Determination of the share of Ge replaced by Al at which TiSiGe (Fdd2) attains a specified lattice parameter b

The share of Ge replaced by Al at which the lattice parameter b of TiSiGe (Fdd2) reaches 8.791 Å, within 0.010 Å, is sought. It is determined by calculations with r2SCAN in VASP. Calculations are available only at the settings 0, 25, 50, 75 and 100 %.

A first calculation is made at 25 %, with the result 8.699 Å.

The value is below the target, and the direction of change is not yet known, so 75 % is tried next. It gives 8.796 Å.

The tolerance is met, and no further runs are needed. In all, two runs were made.

Interpolation between the calculated points places exactly 8.791 Å at roughly 72.4 %.